# Tuning the volume per atom of Ga5InN6 (Cm) through the strain along [001] under uniaxial stress

The aim of this part of the work was to locate the strain along [001] under uniaxial stress for which the volume per atom of Ga5InN6 (Cm) equals 11.87 Å³ within a tolerance of 0.01 Å³. The calculations were carried out with LDA in SIESTA. Since runs are possible only at 0, +1, +2 and +3 %, the answer is restricted to these values.

At 0 %, the initial run gives 11.80 Å³. It is known that stretching a crystal usually gives it more volume. As the current result was too low, this pointed to +1 % as the next setting, and the run there gave 11.87 Å³. This value lies within the tolerance, so the search was complete after two runs.